## Screening point defects in crystals that contain selenium for a target change in volume per atom

Aim: a crystal among 12 point defects in crystals that contain selenium with a change in volume per atom of −1.5 %, within 0.2 %. Method: rev-vdW-DF2 in VASP, one candidate at a time.

Known values of the distance to the site's neighbours, from earlier calculations, for each candidate:

```
candidate  crystal structure                      defect  mean distance to neighbours (Å)
WSeS                      Pm                      25% Cl                             2.56
W2Te3Se                 P3m1                      25% Ta                             2.70
Mo2Te2SeS               P3m1  Bi-doped, cell of 24 atoms                             3.11
GeSnTeSe              Pmn2_1                      25% Sb                             3.10
HfSeS                  P-3m1                     12.5% P                             2.57
PtSnSe2S2               P3m1  Bi-doped, cell of 24 atoms                             3.07
Ga2SeS                   R3m   I-doped, cell of 28 atoms                             2.78
WTeSe                   Pnnm  Sb-doped, cell of 24 atoms                             2.78
PtSeS                   P3m1   P-doped, cell of 36 atoms                             2.38
PtSnSe4                P-3m1  Ga-doped, cell of 24 atoms                             2.64
WSnSe4                 P-6m2                    6.25% Sb                             2.81
WMoTeSe3                P3m1  Cr-doped, cell of 24 atoms                             2.48
```

Among point defects in crystals that contain selenium, a larger distance to the site's neighbours has mostly gone with a larger change in volume per atom in earlier results. I let this guide my choice. I start with I-doped Ga2SeS. Its change in volume per atom comes out as 2.3 %. Too high. The next candidate has a smaller distance to the site's neighbours: P-doped PtSeS (2.38 Å). The result is −1.5 %. The result is close enough to −1.5 %, so this crystal is my answer.